The aim is to find the biaxial strain in the (001) plane at which BN (zinc blende) has a density of 3.571 g/cm³, within 0.010 g/cm³. The density is calculated with PBEsol in VASP 6.6.1. Only the settings -2, -1, 0, +1 and +2 % are accessible to the calculations.

At 0 %, the first calculation yields 3.510 g/cm³. −1 % is chosen next because the value so far is too low and stretching a crystal usually lowers its density. It gives 3.565 g/cm³. That lies within the tolerance, so no further run is needed. Total: two runs.